Among 8 crystals that contain nitrogen, we seek one whose elastic constant C11 equals 189 GPa within 10 GPa, evaluating the candidates one after another with PET-OMAD-S in UPET. The candidates and their volumes per atom, known from earlier calculations, are listed below.

```
candidate  structure  volume per atom (Å³)
Hf4CN2         I-4m2                 13.29
TlCN2       P6_3/mmc                 16.49
YScN2            R3m                 15.97
BSbN2           P3m1                 10.62
GaInAs2N4       P3m1                 13.66
CdCN2           R-3m                 13.05
TaMoN2        P4/mmm                 10.22
AlInB2N4         R3m                  9.23
```

For crystals that contain nitrogen, earlier results indicate that the elastic constant C11 is mostly lower where the volume per atom is larger, and the search made use of this.

1. For the first candidate, TaMoN2, the calculation gives 454 GPa.
2. This is too high, so a crystal with a larger volume per atom comes next: YScN2, whose volume per atom is 15.97 Å³. It gives 184 GPa.

This is the crystal that was sought, and the search ends here.